To find the biaxial strain in the (10-10) plane at which SiO2 (P6_222) attains a band gap of 9.409 eV, within 0.010 eV, we performed a series of GLLB-SC calculations with GPAW 26.7.0. The structures entering the calculations were taken from an earlier relaxation with PBE. Since runs are possible only at -0.8, 0, +0.8 and +1.6 %, the answer is restricted to these values.

At 0 %, the initial run gives 9.600 eV. With the value above the target and only one run available, we probed the dependence with a calculation at +1.6 %, which gives 9.415 eV. This value lies within the tolerance, so the search was complete after two runs.